Which of these 16 crystals that contain arsenic has a maximum zone-centre phonon frequency without LO shift of 377 cm⁻¹? We accept anything within 20 cm⁻¹ and check candidates one by one with PBE calculations in GPAW. From earlier calculations, we already know the mean nearest-neighbour distance of each candidate:

```
candidate,structure,mean nearest-neighbour distance (Å)
In4Sb3As,P-4m2,2.8013
AlInSbAs,Pmm2,2.6127
GaAl3As4,P-4m2,2.4846
In2SbAs,R3m,2.7222
Al3As2N,I-4m2,2.2344
Al3BAs4,P-4m2,2.3666
AlGa3Bi2As2,Cm,2.5722
Al2BSb2As,P3m1,2.3854
Sb3As,R-3m,2.7600
CoAuAs2,P-3m1,2.4933
B2SbAs,P3m1,2.1373
InBAs2,P-4m2,2.2988
Ta2AsP,P-6m2,2.5651
Al5AsP4,I-4,2.3956
CaMgAsI,Pmm2,2.7577
ScAsO4,I-4,1.7529
```

We can use a trend from earlier results: among crystals that contain arsenic, when the mean nearest-neighbour distance goes up, the maximum zone-centre phonon frequency without LO shift mostly goes down. So when the maximum zone-centre phonon frequency without LO shift should be lower, we pick a candidate whose mean nearest-neighbour distance is larger.

The first candidate is In4Sb3As, which gives 184 cm⁻¹. As the result falls short of the target, Ta2AsP, with a smaller mean nearest-neighbour distance of 2.5651 Å, is calculated next and gives 369 cm⁻¹. This one works: Ta2AsP gives 369 cm⁻¹. That makes two runs altogether.